# The minimum optical phonon frequency of TiMoN2 (P6_3/mmc) as a function of pressure

The aim is to find the pressure that brings the minimum optical phonon frequency of TiMoN2 (P6_3/mmc) to 136.2 cm⁻¹, to within 0.5 cm⁻¹. Calculations use PBEsol in the unnamed plane-wave code. Any run has to use one of 0, 4, 8, 12 and 16 GPa.

First, at 0 GPa: 133.2 cm⁻¹. Because the first run already sat at one end of the range and came out too low, the search can only move to one side. With 4 GPa, the result is 136.0 cm⁻¹. The target of 136.2 cm⁻¹ is thus met within the tolerance after two runs.